Ionisation energy of films with (100) faces: locating a target value

Task: find, among 15 films with (100) faces, a crystal whose ionisation energy is 7.774 eV (tolerance 0.200 eV). Method: HSE06@PBE, program: GPAW, one candidate per run. The structures used here are those relaxed with PBEsol. From earlier calculations, the band gap of every candidate is known. The values are:

\begin{tabular}{lrrr}
\hline
candidate & crystal structure & film & band gap (eV) \\
\hline
AlGaS3(100) & C2/m & 15.1 Å & 1.998 \\
Zn5Te2S3(100) & C2 & 17.8 Å & 2.039 \\
MgGeO3(100) & Pnma & 7.7 Å & 3.668 \\
Al5As3P2(100) & Imm2 & 7.9 Å & 1.947 \\
CdPb3Te4(100) & C2/m & 7.3 Å & 0.766 \\
SrBrF(100) & P4/nmm & 6.3 Å & 4.924 \\
RbLiS(100) & P4/nmm & 8.7 Å & 3.079 \\
MgSiO3(100) & C2/m & 10.3 Å & 5.029 \\
Mg3Se2S(100) & I-4m2 & 8.3 Å & 3.821 \\
NbNO(100) & I4\_1md & 7.8 Å & 2.915 \\
In2SeS(100) & Pmn2\_1 & 6.1 Å & 1.278 \\
GeO2(100) & P4\_2/mnm & 6.6 Å & 3.923 \\
SiGeO4(100) & Cmmm & 12.1 Å & 4.800 \\
Al2BP3(100) & I-4m2 & 7.2 Å & 1.020 \\
Li2SnO3(100) & Cmc2\_1 & 5.0 Å & 4.132 \\
\hline
\end{tabular}

Within films with (100) faces, earlier results show that candidates with a larger band gap mostly have a higher ionisation energy. The next candidate is chosen accordingly. First candidate: CdPb3Te4(100), with 4.475 eV. The value is below the target. The next candidate, Mg3Se2S(100), has a larger band gap of 3.821 eV and yields 6.920 eV. The linear estimate from the last two results is a band gap of about 4.888 eV. The closest remaining candidate is SrBrF(100), at 4.924 eV, which gives 6.330 eV. Contrary to the rule of thumb, SrBrF(100) lies further from the target. Hence the band gap does not decide alone, and the search goes on. Since the value is below the target, we move to a larger band gap and take MgSiO3(100), whose band gap is 5.029 eV. The result is 7.905 eV. This crystal meets the target 7.774 eV within the tolerance, so it is the one sought. The search ends after four runs.